For YSc (WC type), a Fermi velocity of 2.264 ×10⁵ m/s is wanted, within 0.020 ×10⁵ m/s. The biaxial strain in the (0001) plane that gives it is found from PBEsol+SOC calculations in GPAW. Before these calculations, the structures had been relaxed with PBEsol. The runs are limited to -2.4, -1.2, 0 and +2.4 %.

The first run is made at 0 %. It gives 2.357 ×10⁵ m/s.

The value is too high. Which way to go cannot be told from one run. A second run at -1.2 % gives 2.263 ×10⁵ m/s.

The result is close enough to 2.264 ×10⁵ m/s, and the search is complete.

Interpolated between runs, the exact value 2.264 ×10⁵ m/s would lie at about -1.19 %.